The aim is to find the biaxial strain in the (0001) plane at which AlBAs2 (R3m) has a phonon-limited electron mobility at 300 K in the strained plane of 344 cm²/(V s), within 4 cm²/(V s). Each run is a PBEsol calculation in Quantum ESPRESSO. The mobility also draws on other calculations: HSE06 bands from VASP, and GGA electron–phonon couplings from Quantum ESPRESSO. Only -2.25, -1.5, -0.75 and 0 % are possible as settings for the runs.

The first setting is 0 %, and it gives 354 cm²/(V s).

The first run used a setting at one end of the range, and its result was too high. Only settings on one side of it remain. The next run uses −0.75 % and gives 342 cm²/(V s). This result is close enough to the target, so no further run is needed.